We sought the share of F replaced by Cl at which the mean nearest-neighbour distance of LiF (rock salt) reaches 2.006 Å to within 0.030 Å, using PBEsol calculations in VASP. Runs are available at 0, 25, 50, 75 and 100 % and at no other settings.

The first run was performed at 50 % and gave 2.297 Å. With the value too high and only one run available, the direction was uncertain, so a second calculation was carried out at 25 %. It gave 2.190 Å.

As the shift was in the right sense but too small, the search continued to 0 %, where the value was 2.002 Å. With this value inside the tolerance, the search was concluded. Interpolating between the runs, exactly 2.006 Å would be reached at about 0.5 %.